**Formation energy across crystals that contain tantalum: finding a suitable candidate**

This search covers 12 crystals that contain tantalum. The goal is a formation energy of −0.3365 eV/atom within 0.0500 eV/atom, and candidates are calculated one after another using r2SCAN in VASP 6.6.1. For each candidate we already have the mean nearest-neighbour distance from previous calculations, as listed here:

| candidate | structure | mean nearest-neighbour distance (Å) |
|---|---|---|
| Ta2SiGe | Pmc2_1 | 2.562 |
| TaVRu2 | P4/mmm | 2.615 |
| Ta2W3 | Fmmm | 2.755 |
| Ta2S5 | Cmmm | 2.382 |
| TaAl10Cu | R-3 | 2.717 |
| Ta2NbCr3N6 | P31m | 1.937 |
| ZrTaN2 | P-3m1 | 2.245 |
| Ba2TaSnO6 | P4/mmm | 2.203 |
| TiTa2Nb3C6 | Pm | 2.208 |
| Na2TaNbSe6 | R3 | 2.510 |
| Ta2Nb3P5 | R-3m | 2.516 |
| Ta2W4C3N3 | Cm | 2.191 |

In earlier results for crystals that contain tantalum, candidates with a larger mean nearest-neighbour distance mostly showed a higher formation energy. That trend guides the selection here.

We start with TiTa2Nb3C6. It gives −0.7934 eV/atom.

That is below the target, so the next candidate should have a larger mean nearest-neighbour distance: Ta2S5, whose mean nearest-neighbour distance is 2.382 Å. It gives −0.7594 eV/atom.

To bring the value up toward the target, we try a larger mean nearest-neighbour distance. Ta2Nb3P5, at 2.516 Å, gives −0.6131 eV/atom.

Since the value is too low, the next choice is TaVRu2, whose mean nearest-neighbour distance of 2.615 Å is larger. It yields −0.3335 eV/atom.

That meets the requirement, and this crystal is the one the search was after. The search took four runs.